Looking for the right net spin moment per atom among films with (010) faces

Out of 13 films with (010) faces, which one comes to a net spin moment per atom of 1.317 μB, within 0.050 μB? We check the candidates one after another with PBEsol in Quantum ESPRESSO 7.5.

We can start from earlier results, which give the following values of density of states near the Fermi level for the candidates.

<table>
<tr><th>candidate</th><th>crystal structure</th><th>film</th><th>DOS within 0.2 eV of the Fermi level (states/eV per atom)</th></tr>
<tr><td>FeNiPd(010)</td><td>Imm2</td><td>8.8 Å</td><td>1.1</td></tr>
<tr><td>Hf2V2SO7(010)</td><td>–</td><td>13 Å, S at the surface</td><td>0.5</td></tr>
<tr><td>TiRuO4(010)</td><td>Cmmm</td><td>13.2 Å</td><td>0.5</td></tr>
<tr><td>TiVO4(010)</td><td>Cmmm</td><td>9.8 Å</td><td>0.3</td></tr>
<tr><td>FeSiGe(010)</td><td>Ima2</td><td>11.4 Å</td><td>0.5</td></tr>
<tr><td>AlCo3B2(010)</td><td>–</td><td>11 Å, Al at the surface</td><td>0.7</td></tr>
<tr><td>Fe3Ni5Pd2B10(010)</td><td>–</td><td>7 Å, Pd at the surface</td><td>0.4</td></tr>
<tr><td>CoNi2Pt2(010)</td><td>Imm2</td><td>3.6 Å</td><td>1.5</td></tr>
<tr><td>FeCo2Ru(010)</td><td>–</td><td>8 Å, Ru at the surface</td><td>1.3</td></tr>
<tr><td>Li2VMoO4(010)</td><td>C2/m</td><td>4.1 Å</td><td>0.2</td></tr>
<tr><td>CoPt2Ir(010)</td><td>–</td><td>8 Å, Co at the surface</td><td>1.5</td></tr>
<tr><td>CoNiPt(010)</td><td>Imm2</td><td>7.2 Å</td><td>1.3</td></tr>
<tr><td>Hf2VCN2(010)</td><td>Imm2</td><td>6.6 Å</td><td>0.3</td></tr>
</table>

For films with (010) faces, earlier results show that density of states near the Fermi level and net spin moment per atom tend to rise together: a higher density of states near the Fermi level mostly means a larger net spin moment per atom. We use this to pick the next candidate.

We start with TiVO4(010), which comes out at 0.167 μB.

The result is below the target, so we turn to a crystal with a higher density of states near the Fermi level, namely FeCo2Ru(010) (1.3 states/eV per atom), which gives 1.779 μB.

The linear estimate from the last two results is a density of states near the Fermi level of about 1.0 states/eV per atom. That makes FeNiPd(010), with 1.1 states/eV per atom, the nearest remaining match, and it gives 1.343 μB.

With this result, the search is over: this is the crystal we wanted, found after three runs.